For SnP (rock salt), the strain along [001] under uniaxial stress is changed until the density is 6.11 g/cm³, within 0.01 g/cm³. All runs are done with PBEsol in VASP 6.6.1. Only the values -4.5, -3, -1.5 and 0 % can be sampled in the calculations.

The starting point is 0 %. It gives 5.92 g/cm³. The value so far is too low. We know that stretching a crystal usually lowers its density. The next run therefore used -3 %. It gave 6.05 g/cm³. From a straight line through the last two points, the target lies at about -4.4 %. The run at -4.5 % gives 6.11 g/cm³. This value is close enough to the target. The search is complete after three runs.